Among 9 crystals of two elements, we look for one whose minimum direct gap comes to 5.527 eV within 0.200 eV, calculating the minimum direct gap with PBE+D2 in ABINIT for one candidate after another. All structures had first been relaxed with PBE, and the present calculations were carried out on these relaxed structures.

The mean atomic mass is already known for every candidate and is listed in the table below.

| candidate | structure | mean atomic mass (u) |
|---|---|---|
| Si7Ge | Pmm2 | 34 |
| SiO2 | C222_1 | 20 |
| Al2S3 | R-3c | 30 |
| LiI | wurtzite | 67 |
| SiO2 | P3_221 | 20 |
| SiO2 | rutile | 20 |
| Si7Sn | Pmm2 | 39 |
| SiO2 | C2/c | 20 |
| SnO2 | P6_222 | 50 |

Earlier results for crystals of two elements show that those with a higher mean atomic mass mostly have a smaller minimum direct gap. This guides the choice among the candidates.

1. The first candidate is SnO2, whose minimum direct gap comes out as 1.811 eV.
2. As the last result is too low, we move to SiO2 (C222_1), whose mean atomic mass is lower at 20 u, and obtain 5.524 eV.

With this value inside the tolerance, the crystal in question has been found.